## Finding a crystal with a chosen volume per atom among crystals of space group P4/mmm that contain fluorine

This search covers 10 crystals of space group P4/mmm that contain fluorine. The target is a volume per atom of 17.55 Å³, within 0.60 Å³, calculated with PBE in VASP for one candidate at a time.

Known values of the mean atomic mass for the candidates are as follows.

| candidate | mean atomic mass (u) |
|---|---|
| ScZnF2 | 37.1 |
| ZnAuF3 | 63.9 |
| Bi3F | 161.5 |
| Pb4F | 169.6 |
| MoF | 57.5 |
| TaF | 100.0 |
| PrAlF | 62.3 |
| KF | 29.0 |
| La3Y2F | 102.3 |
| LiF | 13.0 |

Previous calculations on crystals of space group P4/mmm that contain fluorine show a tendency for the volume per atom to be larger when the mean atomic mass is higher, and this informs the selection. The first candidate is La3Y2F, whose volume per atom comes out as 30.12 Å³. As the value is above the target, LiF is tried next, having a lower mean atomic mass (13.0 u). It yields 14.06 Å³. The last two results, joined by a straight line, point to a mean atomic mass near 32.4 u. The closest remaining candidate, KF (29.0 u), gives 17.31 Å³. With the target at 17.55 Å³, this result is close enough, and the search concludes with this crystal.